Which of 15 crystals of space group Pm-3m has a volume per atom of 14.79 Å³, within 0.90 Å³? This is found by calculations with PBE in VASP, one candidate at a time.

The mean atomic mass of each candidate is available beforehand. It is shown here.

| candidate | mean atomic mass (u) |
|---|---|
| Pt3WTe | 179.3 |
| Ir4B | 155.9 |
| Ag3WS4 | 79.5 |
| TiB4 | 18.2 |
| Ba4Er | 143.3 |
| KGe3Pb | 92.8 |
| NbBe3As | 39.0 |
| Ta4Ag | 166.3 |
| Ge3BiH4 | 53.9 |
| SrRh6 | 100.7 |
| Tm3BF | 107.3 |
| Cu3Au4 | 139.8 |
| B7Se | 19.3 |
| Hf3AlN4 | 77.3 |
| PrBi3H | 153.8 |

For crystals of space group Pm-3m, earlier results indicate that mean atomic mass and volume per atom mostly rise together. The candidates are chosen with this in mind.

1. The search begins with B7Se. It gives 12.69 Å³.
2. The result is too low. A higher mean atomic mass is therefore sought. NbBe3As is chosen (39.0 u), and it gives 14.39 Å³.

This crystal meets the requirement. The search is finished after two runs.